**The pressure at which AlGa2BN4 (P3m1) reaches a given minimum direct gap**

The question here is what pressure brings the minimum direct gap of AlGa2BN4 (P3m1) to 3.117 eV, within 0.010 eV. Runs with PBEsol in VASP are used to find it. Calculations exist at 0, 2, 4, 6 and 8 GPa. Settings in between were not run.

A first run is made at 0 GPa. It gives 3.003 eV. The first run used a setting at one end of the available range, and its value came out too low. Only settings on one side of it remain, so the next run uses 2 GPa. It gives 3.064 eV. Following a straight line through the two most recent runs, the target would be met at roughly 3.7 GPa. At 4 GPa, the nearest setting, the result is 3.123 eV. The run at 4 GPa gives 3.123 eV, which meets the target of 3.117 eV. In all, three runs were made.